## Adjustment of the transverse strain of CoNi3Si2Ge2 (P4mm) through the strain along [001] under uniaxial stress

For CoNi3Si2Ge2 (P4mm), the strain along [001] under uniaxial stress is sought at which a transverse strain of -0.474 % is obtained, with a tolerance of 0.060 %. All runs were carried out with SevenNet-0 in SevenNet. Runs can be carried out at -1.6, -0.8, +0.8 and +1.6 % and at no other settings.

A first run at -0.8 % gives 0.310 %. It is known that a crystal that is stretched in one direction usually shrinks across it. With the value so far too high, +1.6 % was therefore calculated next, giving -0.590 %. With the target between the values obtained at -0.8 % and +1.6 %, the next run is placed at +0.8 % and gives -0.299 %. Between the neighbouring settings +0.8 % and +1.6 %, the calculated values enclose the target of -0.474 %, yet neither is close enough to it. Of the two, +1.6 % is closer, giving -0.590 %. The target is estimated by linear interpolation to be reached near +1.28 %.